# Finding a crystal with a given transverse speed of sound among crystals of space group I4/mmm

The task is to find, among 10 crystals of space group I4/mmm, a crystal whose transverse speed of sound is 1.53 km/s. A deviation of 0.07 km/s is allowed. The calculations use PET-OMat-S in UPET, one crystal after another.

Earlier calculations give the mean nearest-neighbour distance of each candidate. They are listed below.

\begin{tabular}{lr}
\hline
candidate & mean nearest-neighbour distance (Å) \\
\hline
ThRu2Ge2 & 2.627 \\
Co2NiPt5 & 2.702 \\
Na5Cd2As3 & 2.957 \\
Ru6W & 2.681 \\
Ta8Co & 2.791 \\
GdHf2Ge2 & 2.762 \\
Pd3Pt5 & 2.794 \\
BaCu2S2 & 2.579 \\
Ba2ZrTe4 & 3.016 \\
Sc3In2N5 & 2.251 \\
\hline
\end{tabular}

Earlier results for crystals of space group I4/mmm show that those with a larger mean nearest-neighbour distance mostly have a lower transverse speed of sound. We use this to choose the next candidate. Start with Sc3In2N5. Its transverse speed of sound is 4.41 km/s. The result lies above the target. So we turn to Na5Cd2As3, which has a larger mean nearest-neighbour distance of 2.957 Å. Its value is 2.18 km/s. This is too high. So we pick a crystal with a larger mean nearest-neighbour distance: Ba2ZrTe4, with 3.016 Å. It gives 1.55 km/s. This crystal meets the target of 1.53 km/s. We stop after three runs.